### Dependence of the density of Rb (bcc) on share of Rb replaced by Cs

For Rb (bcc), the share of Rb replaced by Cs that gives a density of 1.871 g/cm³ within 0.020 g/cm³ is determined with PBEsol, using VASP. Only the settings 0, 25, 50, 75 and 100 % are available for runs.

The first run, at 0 %, gives 1.646 g/cm³.

The first run was made at one end of the available settings, and its value was too low. Only settings on one side remain, so 50 % was run next. It gave 1.882 g/cm³.

This is within the tolerance, and the search ends after two runs.